**Which of the crystals of space group R-3m that contain nitrogen has the density of states near the Fermi level we want**

Out of 9 crystals of space group R-3m that contain nitrogen, we want the one with a density of states near the Fermi level of 0.33 states/eV per atom, give or take 0.02 states/eV per atom. Each candidate gets its own PBEsol run in Quantum ESPRESSO 7.5.

First, the volume per atom of each candidate. These come from earlier calculations.

| candidate | volume per atom (Å³) |
|---|---|
| ZrNb3N4 | 10.79 |
| Zr4C3N | 12.51 |
| Ti4C3N | 9.75 |
| Mo2N | 11.72 |
| Nb2CN | 10.82 |
| Cd2NF | 14.33 |
| Nb3VN4 | 10.00 |
| Hf4C3N | 12.06 |
| In2PN | 16.30 |

Earlier results on crystals of space group R-3m that contain nitrogen tell us something. Volumes per atom and densities of states near the Fermi level mostly move in opposite directions there. A larger volume per atom points to a lower density of states near the Fermi level. That guides the search.

Let's begin with Zr4C3N. We get 0.17 states/eV per atom.

Below target. Next is Nb2CN, whose volume per atom is smaller, at 10.82 Å³. We get 0.32 states/eV per atom.

This crystal fits. The search ends here.